The target is a change in volume per atom of -6.7 % (within 0.2 %) for SiGe (P3m1). Calculations with B3LYP in the unnamed plane-wave code locate the required pressure. We considered exclusively the values 1.5, 3, 4.5 and 6 GPa.

Initially, at 1.5 GPa, the value is -1.9 %. Here the first setting, taken from one end of the range, gave too high a result. Consequently, the search moves to 3 GPa, which gives -3.6 %. The linear estimate from the last two runs is about 5.7 GPa. At 6 GPa, nearest to it, the result is -6.6 %. This lies within the tolerance of the target, so the search ends after three runs.

The complete sequence of calculations is summarized in the following table, in order of execution.

| pressure (GPa) | change in volume (%) |
|---|---|
| 1.5 | -1.9 |
| 3 | -3.6 |
| 6 | -6.6 |